### Hunting for a particular transverse speed of sound among crystals that contain aluminium

Which of 11 crystals that contain aluminium has a transverse speed of sound of 3.132 km/s, to within 0.070 km/s? To find out, the transverse speed of sound is calculated for one candidate at a time with PET-OMat-S in UPET 0.3.1. The table below gives the mean atomic mass, already known, for each of the candidates.

| candidate | structure | mean atomic mass (u) |
|---|---|---|
| Al2In4As3P3 | Cm | 69.24 |
| Al7Ag | Fm-3m | 37.09 |
| AlIn2Sb2N | P3m1 | 85.69 |
| Zr3HfAl2C2 | P3m1 | 66.27 |
| AlGaInAs3 | Imm2 | 72.72 |
| TiTaAl8Co2 | Imm2 | 46.88 |
| Al6Sb2As3P | Pm | 55.10 |
| Nb3AlRu2 | P4/mmm | 84.64 |
| YVAl6 | I4mm | 37.72 |
| Al6NiPtRh4 | P4/mmm | 68.94 |
| Mg2AlCuTe4 | I-42m | 81.19 |

For crystals that contain aluminium, past results indicate that the mean atomic mass and the transverse speed of sound tend to move in opposite directions. A higher mean atomic mass therefore points to a lower transverse speed of sound, which informs the next choice.

First up is Al6NiPtRh4: its transverse speed of sound comes out at 2.813 km/s.

The result falls short, pointing to a crystal with a lower mean atomic mass. We take Al6Sb2As3P, at 55.10 u, and obtain 3.090 km/s.

That settles it: this is the crystal that meets the target of 3.132 km/s.